Runs with PET-OMAD-S in UPET search for the share of Al replaced by Pb that brings the lattice parameter a of Al (fcc) to 4.0141 Å, within 0.0040 Å. Runs are possible only at 0, 1.85, 3.7 and 6.25 %.

Starting at 1.85 % yields 4.0400 Å. Above target. A second run at 6.25 % is needed to see the direction, and it gives 4.1010 Å. The result drifted from the target. Reversing to 0 % gives 4.0150 Å. That is within the tolerance of the target, so the search ends.